This search looks among 13 crystals of space group Amm2 for one with a formation energy of −3.01 eV/atom, within 0.10 eV/atom. Candidates are calculated one by one with PBEsol in VASP. The mean nearest-neighbour distance of every candidate is known from earlier calculations. We list them below.

| candidate | mean nearest-neighbour distance (Å) |
|---|---|
| BaCaZrNbO6 | 2.1414 |
| CaNb2PbO6 | 2.1290 |
| Mg2Cd2SeS3 | 2.4849 |
| GaIn3SbP3 | 2.4862 |
| RbK2Ta3B2O12 | 1.8463 |
| Li2NbBiO6 | 1.9258 |
| Au3Pd3Sn2 | 2.8069 |
| CoIr3Ru2 | 2.6038 |
| Zr2HfGeO8 | 1.9608 |
| Pt3Ru7 | 2.6545 |
| Hf3Ta5N8 | 2.2028 |
| La2AgSi3Ge3 | 2.5798 |
| Y2Re4GeSnC2 | 2.2270 |

Among crystals of space group Amm2, a larger mean nearest-neighbour distance mostly goes with a higher formation energy. This follows from earlier results and guides the search. First, Au3Pd3Sn2 is calculated. The result is −0.29 eV/atom. The result is above the target. The next choice is CaNb2PbO6, with a smaller mean nearest-neighbour distance of 2.1290 Å. It gives −2.50 eV/atom. A straight line through the last two results puts the target at a mean nearest-neighbour distance of about 1.9726 Å. Of the candidates left, Zr2HfGeO8 comes nearest, with 1.9608 Å. It gives −3.01 eV/atom. The result is close enough to the target of −3.01 eV/atom. This crystal is the answer, found after three runs.